### Among crystals that contain molybdenum: which crystal has the formation energy we need

We look for a formation energy of −1.95 eV/atom, within 0.08 eV/atom, among 14 crystals that contain molybdenum. The formation energy is calculated with PBE in the unnamed plane-wave code, one candidate at a time.

Earlier calculations give the mean nearest-neighbour distance of each candidate. Here they are.

```
candidate   structure  mean nearest-neighbour distance (Å)
HfTa2Mo2C5       C2/m                               2.1779
W2MoS9           Cmmm                               2.3422
Ta3Mo5Si8        Pmm2                               2.5556
TaNb3W4Mo4         Cm                               2.7399
TiNbMo2       Heusler                               2.7687
MoSn2          P6_422                               2.9166
AlW3Mo2N6          Cm                               2.0999
W2MoO9           Cmmm                               1.9123
Ti4V2MoN7         R3m                               2.0951
LaCuMo2O6      P4/mmm                               2.1256
W3Mo             Cmmm                               2.7495
MoSiGe         Pmn2_1                               2.5566
Ta3MoO8            Cm                               1.9668
VMoN2        P6_3/mmc                               2.0936
```

Earlier results for crystals that contain molybdenum show that those with a larger mean nearest-neighbour distance mostly have a higher formation energy. We use this to guide the choice.

Our first calculation is for W3Mo. It gives 0.00 eV/atom. We are above the target. So we look for a smaller mean nearest-neighbour distance. Ta3MoO8, at 1.9668 Å, gives −2.36 eV/atom. A linear estimate through the last two points gives a mean nearest-neighbour distance of about 2.1028 Å. Among the remaining crystals, AlW3Mo2N6 is nearest (2.0999 Å). We get −0.35 eV/atom. Too high. The next candidate should have a smaller mean nearest-neighbour distance. We choose VMoN2, whose mean nearest-neighbour distance is 2.0936 Å, and get −0.79 eV/atom. So far the results point to a window. The wanted crystal should have its mean nearest-neighbour distance between 1.9668 Å and 2.0936 Å. That follows from the data and from the rule we searched by. But no untried candidate sits in that window, so the search closes empty. Closest so far: Ta3MoO8, with −2.36 eV/atom.